This part concerns Ti2CN (R-3m). Using PET-OMat-S calculations in UPET 0.3.1, I search for the biaxial strain in the (0001) plane at which its volume per atom is 10.124 Å³, give or take 0.020 Å³. My runs are restricted to 0, +0.75, +1.5 and +2.25 %.

My first calculation was at 0 %. The result is 9.904 Å³. The value so far was too low. Since stretching a crystal usually gives it more volume, I moved to +0.75 %, on the side this points to, and obtained 10.011 Å³.

A straight line through the last two runs reaches the target at about +1.54 %. The nearest available setting is +1.5 %, which gives 10.118 Å³. This result lies within the tolerance, and I ended the search at this point.